At which pressure does the band gap of LiNbO3 (R-3) reach 3.86 eV, within 0.01 eV? Calculations with PBEsol in Quantum ESPRESSO answer this. Runs are possible only at 0, 4, 8 and 12 GPa.

At 0 GPa, the first run gives 3.97 eV. Starting from an extreme setting gave a value that was too high. That leaves settings on one side only, and 8 GPa comes next, with a result of 3.91 eV. From the last two results, a straight line suggests roughly 14.7 GPa. The nearest choice is 12 GPa, which gives 3.86 eV. This falls within the tolerance, so the search for 3.86 eV ends with three runs.